## Tuning the in-plane stress of TiW (Cmmm) through the biaxial strain in the (001) plane

At which biaxial strain in the (001) plane does the in-plane stress of TiW (Cmmm) come to −6.22 GPa, within 0.60 GPa? Calculations with PBEsol in the unnamed plane-wave code answer this. Results are available for -2, -1, +1 and +2 %, and nowhere in between.

A first calculation at +1 % yields 3.01 GPa. So far the result is too high, and more stretching needs more tensile stress. This points to −2 % as the next setting. It gives −6.50 GPa.

This is within the tolerance, so the search ends here. By interpolation, the setting for exactly −6.22 GPa is about −1.91 %.